Looking through crystals that contain zinc for a crystal of the right elastic constant C11

Out of 16 crystals that contain zinc, which one has an elastic constant C11 of 118 GPa, to within 6 GPa? I calculated the candidates one by one with SevenNet-0 in SevenNet.

The formation energy values below come from earlier calculations, one for each candidate.

```
candidate   structure  formation energy (eV/atom)
MgZnO2          P-4m2                       -2.06
Mg3ZnSi2O8       R-3m                       -2.58
ZnAlPb           P4mm                        0.15
ZnAgAsO4          I-4                       -1.11
ZnCrFeHg         P4mm                        0.29
Zn4SiGeO8        P3m1                       -1.71
ZnCu2SiO4       P-3m1                       -1.06
MgZnCd3Te5        R3m                       -0.56
ZnCdSn2O4      P4/mmm                       -0.88
Sc2Zn2CdO6        R3m                       -2.28
Zn5HgSe2S4       P3m1                       -0.65
MnZnS2            R3m                       -0.68
ZnAgPO4           I-4                       -1.64
ZnAg        CsCl type                       -0.05
MgZnSe2           R3m                       -0.98
Mg2Zn3O5          R3m                       -1.94
```

For crystals that contain zinc, earlier results show that those with a higher formation energy mostly have a lower elastic constant C11. That helps decide which candidate to try next.

First up is Sc2Zn2CdO6, and its elastic constant C11 is 202 GPa.

That is too high, so the next candidate should have a higher formation energy: ZnAgAsO4, with -1.11 eV/atom. It gives 77 GPa.

The linear estimate from the last two results is a formation energy of roughly -1.49 eV/atom. ZnAgPO4, with -1.64 eV/atom, is the closest of those left, and its result is 84 GPa.

That is too low, so the next candidate should have a lower formation energy: MgZnO2, with -2.06 eV/atom. It gives 199 GPa.

Drawing a straight line through the last two points, the target corresponds to a formation energy near -1.76 eV/atom. The nearest remaining crystal is Zn4SiGeO8 (-1.71 eV/atom), which gives 117 GPa.

So Zn4SiGeO8 is the answer, with 117 GPa. In total this needed five runs.